This example searches among 17 crystals that contain yttrium. The goal is a phonon-limited resistivity at 300 K of 45 μΩ cm, within 2 μΩ cm. Each run calculates one candidate with PBEsol in the unnamed code.

We already know the Drude plasma energy of every candidate from earlier calculations. The values are as follows.

| candidate | structure | Drude plasma energy (eV) |
|---|---|---|
| Y3AlO | Pm-3m | 4.06 |
| YRh2 | cubic Laves | 3.60 |
| YMg3 | Fm-3m | 4.59 |
| La3YN | Pm-3m | 4.26 |
| YRh3B | Pm-3m | 3.85 |
| YZn | CsCl type | 4.17 |
| YRh | CsCl type | 4.37 |
| Y2Sc2O | P4/mmm | 3.52 |
| YS | rock salt | 6.97 |
| Y3MgO | Pm-3m | 3.41 |
| YAl2Si2 | P-3m1 | 4.68 |
| YIn3 | Cu3Au type | 6.45 |
| Y3GaO | Pm-3m | 4.06 |
| Y3Mg2Zn | P-3m1 | 3.01 |
| YSi | Cmcm | 3.72 |
| YGe | Cmcm | 3.77 |
| Y3InO | Pm-3m | 3.91 |

What do earlier results tell us? For crystals that contain yttrium, the phonon-limited resistivity at 300 K is mostly lower when the Drude plasma energy is higher. We pick candidates with this in mind.

First we calculate YGe. This gives 25 μΩ cm. The result lies below the target. So we turn to Y3Mg2Zn, which has a lower Drude plasma energy of 3.01 eV. Its value is 75 μΩ cm. Fit a straight line to the last two results. The target then lies at a Drude plasma energy of roughly 3.47 eV. So we take Y2Sc2O, whose Drude plasma energy is 3.52 eV. It gives 44 μΩ cm. This matches the target of 45 μΩ cm, so this crystal is the answer.